## Picking one of the crystals that contain indium by its effective electron mass

I searched 13 crystals that contain indium for one with an effective electron mass of 0.386 mₑ, allowing 0.020 mₑ either way. The effective electron mass of each candidate came from a separate LDA calculation in GPAW. The structures were not relaxed with the same method. That step had been done with r2SCAN beforehand.

The table below lists the band gap for each candidate, as known from earlier calculations.

```
candidate       structure  band gap (eV)
AlInS3                 Cc           1.43
GaInTeSe             Ima2           0.37
Al3InO6                R3           3.66
In2CdSe4            P-42m           0.74
AlGaInBP4              Pm           0.60
AlGa2InO6              R3           2.64
InAg2BSe4             I-4           0.33
Al2InSb3             Imm2           0.59
KMg2InS4            I-42m           2.07
Al3GaIn2Sb2As4         Cm           0.33
Ga3InCd2S8             C2           0.90
GaInCdS4             Ama2           1.02
LiInS2           I4_1/amd           0.84
```

For crystals that contain indium, earlier results suggest a trend: the band gap and the effective electron mass tend to rise together, so those with a larger band gap mostly have a larger effective electron mass. This guides which one to pick.

1. The first candidate is GaInCdS4, and its effective electron mass comes out at 0.187 mₑ.
2. That is too low, so the next candidate should have a larger band gap: AlGa2InO6, with a band gap of 2.64 eV. It gives 0.247 mₑ.
3. The result is below the target. I therefore moved to a crystal with a larger band gap, namely Al3InO6 (3.66 eV), which gives 0.375 mₑ.

This is close enough to the target of 0.386 mₑ, so the search ends here, after three runs.